## The maximum zone-centre phonon frequency without LO shift as a search criterion across crystals that contain lithium

We look among 13 crystals that contain lithium for one with a maximum zone-centre phonon frequency without LO shift of 594.24 cm⁻¹, within 30.00 cm⁻¹. The maximum zone-centre phonon frequency without LO shift is calculated for one candidate at a time, with MACE-MPA-0 in MACE.

For each candidate, the volume per atom is known from earlier calculations. The values are as follows.

```
candidate          volume per atom (Å³)
RbLiTa2O6 (R3m)                    13.2
LiInAgPd (F-43m)                   17.1
KLi7O4 (P-43m)                     10.2
Li2SnN2 (P-3m1)                    10.4
CsLiTa2O6 (Amm2)                   13.7
Li2GaInO4 (P2/m)                   10.2
KLiSn4I10 (I422)                   39.9
Li4ZnGaAg2 (R3m)                   15.7
LiBS2 (I-42d)                      14.9
LiAg3Cl4 (C2/m)                    21.1
LiCuHgI4 (P222)                    37.3
LiAgPtSn (F-43m)                   17.2
LiCoF4 (I4_1/amd)                  12.5
```

Earlier results for crystals that contain lithium show that a larger volume per atom mostly goes with a lower maximum zone-centre phonon frequency without LO shift. This guides the choice.

We start with LiCoF4. It gives 480.31 cm⁻¹. Since the value is too low, we try KLi7O4. Its volume per atom of 10.2 Å³ is smaller. The result is 583.20 cm⁻¹. The result is close enough to 594.24 cm⁻¹, so this is the crystal looked for.